At which thickness of a film with (010) faces does the density of states near the Fermi level of HfWO4 (Cmmm) reach 0.700 states/eV per atom, within 0.005 states/eV per atom? This is answered with PBE calculations in VASP. Possible runs are restricted to the settings 3.5, 7, 10.5 and 14 Å.

Run 1 is at 3.5 Å. It gives 0.515 states/eV per atom. First run: extreme setting, value too low. Only the settings on one side remain, so 10.5 Å comes next. Result: 0.699 states/eV per atom. That is close enough to the target 0.700 states/eV per atom, and the search ends after two runs.